Runs with PBEsol in GPAW 26.7.0 were made to find the biaxial strain in the (10-10) plane at which BN (wurtzite) had a minimum direct gap of 8.14 eV, within 0.03 eV. The set of settings at which runs could be made was restricted to -3.6, -2.4, -1.2 and 0 %.

Starting at 0 %, the calculated value was 8.22 eV.

A value that was too high came from the first run, which had used the setting at the end of the range. The search therefore continued with −2.4 % on the only side left, and this run gave 7.87 eV.

Since the target fell between the values at −2.4 % and 0 %, −1.2 % was chosen next. It gave 8.14 eV.

This value was accepted as within the tolerance, which ended the search.

Each run from the steps above appears in the table below, listed in the order of execution.

```
strain (%)  minimum direct gap (eV)
0                              8.22
−2.4                           7.87
−1.2                           8.14
```